### A step-by-step search among films with (0001) faces for a target ionisation energy

In this example we search among 11 films with (0001) faces. The goal is an ionisation energy of 4.60 eV, within 0.10 eV. We run PBEsol calculations in Quantum ESPRESSO 7.5, one candidate after another.

We already know the band gap for every candidate from earlier calculations. Here they are.

| candidate | crystal structure | film | band gap (eV) |
|---|---|---|---|
| Bi2O3(0001) | R-3c | 4.6 Å | 1.89 |
| Al2O3(0001) | R-3c | 6.5 Å | 5.11 |
| Sc2O3(0001) | P-3m1 | 16.7 Å | 3.70 |
| Si7Se2O12(0001) | – | 13 Å, Se at the surface | 2.44 |
| C(0001) | P6_3/mmc | 12.4 Å, H-capped | 2.59 |
| Cu3AuO2(0001) | R-3m | 5.8 Å | 0.45 |
| CaMg2Bi2(0001) | P-3m1 | 22.8 Å | 0.57 |
| MgGeO3(0001) | R-3 | 13.8 Å | 3.82 |
| ScInO3(0001) | R-3 | 9.6 Å | 2.96 |
| YGa3O6(0001) | – | 9 Å, Y at the surface | 1.47 |
| Si3H(0001) | – | 10 Å, H-capped, H at the surface | 0.76 |

For films with (0001) faces, a larger band gap mostly goes with a higher ionisation energy. Earlier results show this. It helps us pick the next candidate.

First we calculate Si7Se2O12(0001). The result is 6.47 eV. The value lies above the target. The next candidate should have a smaller band gap. CaMg2Bi2(0001) has 0.57 eV, and it gives 3.75 eV. A straight line through the last two results puts the target at a band gap of about 1.15 eV. Of the remaining candidates, YGa3O6(0001) comes nearest (1.47 eV), and it gives 2.52 eV. This step did not help. The result for YGa3O6(0001) went the wrong way. The band gap is only a rough guide. So we keep searching. Since the result is too low, the search moves to a larger band gap. The candidate Bi2O3(0001), whose band gap is 1.89 eV, gives 4.64 eV. That is a match. The crystal meets the target of 4.60 eV, and the search ends after four runs.